Finding the right biaxial strain in the (010) plane for a chosen density in GaCuO2 (Cmc2_1)

For GaCuO2 (Cmc2_1), the aim is a density of 5.78 g/cm³, within 0.01 g/cm³. The question is what biaxial strain in the (010) plane gets there, and rev-vdW-DF2 calculations in VASP 6.6.1 answer it. Runs are possible at 0, +1.5, +3 and +4.5 %, and at no other settings.

The search opens at +3 %, with a result of 5.70 g/cm³.

It is well established that stretching a crystal usually lowers its density. Given that the current value is too low, +1.5 % is the natural next choice, and it yields 5.78 g/cm³.

Close enough: the search is complete.